For Ti2NbCo9 (Cmmm), we search for the strain along [100] under uniaxial stress that gives a volume per atom of 11.33 Å³ within 0.01 Å³, using r2SCAN in VASP. A run is possible at 0, +1.2, +2.4 and +3.6 %, and at no setting in between or beyond.

We start at +1.2 % and obtain 11.36 Å³. The value so far is too high. Since stretching a crystal usually gives it more volume, the search moves to 0 %, which gives 11.29 Å³. Between 0 % and +1.2 % the result passes the target of 11.33 Å³, but both values stay outside the tolerance and no further setting is available. The best result is 11.36 Å³, at +1.2 %. A straight line through the two results reaches the target at about +0.7 %.